Dependence of the band gap of BaO (rock salt) on the pressure

For BaO (rock salt), the pressure is varied until the calculated band gap equals 1.609 eV within 0.010 eV. All runs use PBEsol in Quantum ESPRESSO. Calculations are available only at the settings 0, 1.5, 3 and 6 GPa.

The search begins at 0 GPa, where the result is 1.883 eV. First run: extreme setting, value too high. Only the settings on one side remain, so 3 GPa comes next. Result: 1.746 eV. From the last two runs, a linear estimate puts the target at roughly 6.0 GPa. At 6 GPa, the nearest setting available, the result is 1.614 eV. Since this value is within the tolerance of the target value, no further runs are needed.